Among 13 crystals of two elements, we want one whose band gap is 2.26 eV, within 0.09 eV. The band gap comes from PBEsol+D3 calculations in GPAW 26.7.0, one crystal at a time. The crystal structures were relaxed beforehand with another method, r2SCAN. For every candidate, the mean atomic mass is known in advance. Here it is.

\begin{tabular}{lrr}
\hline
candidate & structure & mean atomic mass (u) \\
\hline
Ga2O3 & C2/m & 37.5 \\
Al2O3 & C2/m & 20.4 \\
CdO & P4\_2/mnm & 64.2 \\
GaAu & Pnma & 133.3 \\
AlSb & zinc blende & 74.4 \\
HgAs2 & I4\_122 & 116.8 \\
Ag2S & Pn-3m & 82.6 \\
Au5Sn & R32 & 183.9 \\
AlP & wurtzite & 29.0 \\
SnO2 & P3\_221 & 50.2 \\
Zn3P2 & Ia-3 & 51.6 \\
CuAg & Pmma & 85.7 \\
In2O3 & C2/m & 55.5 \\
\hline
\end{tabular}

For crystals of two elements, earlier results show that a higher mean atomic mass mostly goes with a smaller band gap. We use this to pick the next candidate.

First we calculate In2O3. Its band gap is 0.87 eV. Too low. We move to a lower mean atomic mass and choose Al2O3, whose mean atomic mass is 20.4 u. The result is 4.65 eV. The linear estimate for the mean atomic mass is about 42.6 u. No crystal left matches it exactly. Ga2O3 comes closest with 37.5 u and gives 2.20 eV. This is the crystal we were looking for.